We search 13 crystals that contain cobalt for one whose elastic constant C33 equals 167.32 GPa within 8.00 GPa. Each candidate in turn gets a calculation with PET-OMat-S in UPET.

Earlier calculations give the volume per atom of each candidate, as the following table lists.

```json
[
  {"candidate": "CoRhBiAs (P3m1)", "volume per atom (Å³)": 17.759},
  {"candidate": "MnCo2Ni4Ru (P-4m2)", "volume per atom (Å³)": 11.504},
  {"candidate": "Co3Ni3Ru (R3m)", "volume per atom (Å³)": 11.398},
  {"candidate": "FeCoPt (I4mm)", "volume per atom (Å³)": 12.980},
  {"candidate": "Co2Ni2Pd (R-3m)", "volume per atom (Å³)": 11.886},
  {"candidate": "TiCo6W (P-6m2)", "volume per atom (Å³)": 11.492},
  {"candidate": "Co2CuAuSn2 (P-3m1)", "volume per atom (Å³)": 15.442},
  {"candidate": "Co2Ni2Ag (R-3m)", "volume per atom (Å³)": 12.317},
  {"candidate": "Al2Co2Cu (R3m)", "volume per atom (Å³)": 12.829},
  {"candidate": "TiNbCo8W2 (P3m1)", "volume per atom (Å³)": 12.215},
  {"candidate": "VCo2N3 (P-3m1)", "volume per atom (Å³)": 8.303},
  {"candidate": "TiCoN2 (P3m1)", "volume per atom (Å³)": 9.900},
  {"candidate": "Co5Ni2Pt3 (P4/mmm)", "volume per atom (Å³)": 12.416}
]
```

The choice follows a trend from earlier results for crystals that contain cobalt: those with a larger volume per atom mostly have a lower elastic constant C33.

1. A first calculation for TiCo6W yields 408.52 GPa.
2. A larger volume per atom should bring the value down, so we try CoRhBiAs (17.759 Å³) and find 162.21 GPa.

With this result, the search has found the crystal it needs.